Target: density of Mn3Ga2Co6Ge (P-3m1) equal to 8.738 g/cm³, within 0.007 g/cm³. The strain along [11-20] under uniaxial stress needed is found from PBE calculations in VASP. The available settings are limited to -4.5, -3, -1.5 and 0 %.

The search begins at -1.5 %, which gives 8.696 g/cm³. Result so far: too low. It is known that stretching a crystal usually lowers its density. Accordingly, -3 % was run next and gave 8.743 g/cm³. This is within the tolerance, and the search ends. For exactly 8.738 g/cm³, interpolation between runs gives about -2.84 %.